The goal is a formation energy of -1.34 eV/atom, within 0.06 eV/atom. There are 9 crystals that contain platinum to choose from, and each is calculated with PBE+U in VASP only when needed. Known in advance is the mean atomic mass of each candidate, as listed here:

\begin{tabular}{lr}
\hline
candidate & mean atomic mass (u) \\
\hline
SmEu2Pt7Sb4 (C2/m) & 165 \\
MnCoPt2O6 (Cmmm) & 60 \\
GdPt2SiGe (P4/nmm) & 130 \\
GdPt2Si2 (P4/nmm) & 121 \\
Gd2PtB10 (Pbam) & 48 \\
EuNiPt2Ge2 (P6\_3/mmc) & 124 \\
CsNiPtF6 (Imma) & 56 \\
Gd3Ag3Pt (R-3) & 141 \\
LiNiPtF6 (P4\_2nm) & 42 \\
\hline
\end{tabular}

Among crystals that contain platinum, earlier results show that a higher mean atomic mass mostly goes with a higher formation energy. We use this to choose the next candidate.

As a first candidate, CsNiPtF6 gives -2.18 eV/atom.

The result is too low, so the search moves to a higher mean atomic mass. For EuNiPt2Ge2, with 124 u, the value is -0.63 eV/atom.

That is too high, so the next candidate should have a lower mean atomic mass: MnCoPt2O6, with 60 u. It gives -1.25 eV/atom.

Here the search comes to an end without finding a suitable crystal. Based on the results and on the rule used to choose candidates, a mean atomic mass between 56 u and 60 u would be needed, but none of the untried candidates has one. For reference, the closest result was for MnCoPt2O6, at -1.25 eV/atom.